The aim was to find the biaxial strain in the (10-10) plane for which the mean nearest-neighbour distance of C (P6_3/mmc) equals 1.530 Å to within 0.004 Å. To this end, AIREBO calculations were run with LAMMPS. The accessible settings are restricted to -4.5, -3, -1.5 and 0 %, and no runs are possible at any other value.

The starting point was 0 %, for which 1.540 Å was found.

A value that is too high has been obtained up to this point. Since stretching a crystal usually moves its atoms apart, the setting -1.5 % is selected next, and the result is 1.518 Å. No setting is found that meets the tolerance. The results for the neighbouring settings -1.5 % and 0 % enclose the target of 1.530 Å without reaching it closely enough. The best result, 1.540 Å, is recorded for 0 %. Linear interpolation gives about -0.7 % as the point where the target would be met.